The task in this exercise is to find the biaxial strain in the (001) plane that brings the band gap of SnPb3O4 (I4mm) to 0.73 eV, to within 0.01 eV, using LDA as implemented in FLEUR MaX-R8.1. These values were computed on structures relaxed beforehand with rev-vdW-DF2. Calculations are available only at the following settings: -2.4, -1.2, 0, +1.2 and +2.4 %.

A first calculation at +1.2 % returns 0.96 eV. So far the value is above the target. A second point at -1.2 % gives 0.80 eV.

From a linear estimate based on the last two results, the target lies near -2.3 %. At -2.4 %, the closest setting, the result is 0.73 eV. We have reached the target of 0.73 eV within the tolerance, so we stop.